Among 11 crystals that contain hafnium, we search for one whose effective electron mass is 1.034 mₑ within 0.030 mₑ. The candidates are calculated one by one with PBE, using CP2K. All structures used here were first relaxed with PBEsol.

The candidates and their band gap, as known from earlier calculations, are these:

```
candidate     structure  band gap (eV)
BaHfAl2O6        P2_1/m          2.370
BaHfAl2O6        P4/mmm          2.122
NaLaHf2O6         I-42m          4.127
La4HfTi3O14        R-3m          2.997
HfPbO3             P4mm          2.239
HfSi2N4          P2_1/m          2.237
ZrHf2SnO8         P-4m2          2.619
KHf2BiO6           Amm2          3.596
SrHf2PbO6         Fm-3m          3.216
Zr2HfSi2GeN8         Cm          0.449
BaMgHfTiO6        F-43m          1.566
```

Earlier results for crystals that contain hafnium show that those with a larger band gap mostly also have a larger effective electron mass. We used this to guide the choice of candidates.

Our first candidate, ZrHf2SnO8, gives an effective electron mass of 0.445 mₑ.

The result is below the target. We therefore pick NaLaHf2O6, whose band gap is larger at 4.127 eV, and obtain 1.061 mₑ.

This crystal is the one the search was after. Finding it took two runs in total.